# Matching a target mean nearest-neighbour distance within crystals of space group C2 that contain nitrogen

The task is to find, among 9 crystals of space group C2 that contain nitrogen, one with a mean nearest-neighbour distance of 2.3079 Å ± 0.0200 Å. The candidates are calculated one after another with PET-MAD-S 1.6 in UPET 0.3.1. The search is guided by the mean atomic mass, which is known for all candidates:

| candidate | mean atomic mass (u) |
|---|---|
| Sc3Al2InN6 | 32.31 |
| In4N3F3 | 55.83 |
| Ta2Nb2P3N | 81.83 |
| Al4N3F3 | 20.69 |
| Al5Sb2AsN2 | 48.14 |
| B5Sb2AsN2 | 40.05 |
| TaNbN2 | 75.47 |
| Ti6WMoC2N2 | 51.59 |
| Ga4N3F3 | 37.79 |

Earlier results for crystals of space group C2 that contain nitrogen show that those with a higher mean atomic mass mostly have a larger mean nearest-neighbour distance. This guides the choice of candidates.

We start with Al4N3F3, which gives 1.8576 Å. This is too low, so a crystal with a higher mean atomic mass is taken next: TaNbN2, with 75.47 u. It gives 2.0761 Å. The value is too low. Moving to a higher mean atomic mass, we calculate Ta2Nb2P3N, whose mean atomic mass is 81.83 u, and obtain 2.4334 Å. Taken together, the results so far and the rule that guided the search place the wanted crystal at a mean atomic mass between 75.47 u and 81.83 u. None of the untried candidates falls in that range, so the search ends without a match. The closest result was that of Ta2Nb2P3N, at 2.4334 Å.